In this example, the question is which of 10 crystals of three elements has a maximum zone-centre phonon frequency without LO shift of 208.96 cm⁻¹, within 20.00 cm⁻¹. We calculate the maximum zone-centre phonon frequency without LO shift for one candidate at a time, using PET-OMAD-S in UPET 0.3.1.

We already know the mean atomic mass of all candidates. It is listed below.

| candidate | structure | mean atomic mass (u) |
|---|---|---|
| Zr4SiC | Imma | 67.50 |
| ZrCu2N2 | P-3m1 | 49.27 |
| ZnSn2Se3 | P-3m1 | 89.95 |
| CdCN2 | I-42d | 38.11 |
| LaHfPt2 | Amm2 | 176.89 |
| Ta2NbW3 | Cmmm | 167.72 |
| HfGeN2 | P-6m2 | 69.78 |
| VMo3C2 | Pc | 60.47 |
| CuPtSb2 | P-3m1 | 125.54 |
| In4AsP3 | Cm | 78.39 |

Here a trend helps: among crystals of three elements, a higher mean atomic mass mostly goes with a lower maximum zone-centre phonon frequency without LO shift, according to earlier results. This guides which candidate to try next.

First on the list is In4AsP3, which gives a maximum zone-centre phonon frequency without LO shift of 327.64 cm⁻¹.

That is too high, so next is a crystal with a higher mean atomic mass: CuPtSb2, at 125.54 u. It gives 210.62 cm⁻¹.

That value is close enough to the target of 208.96 cm⁻¹, and this crystal is the one the search was after. It took two runs.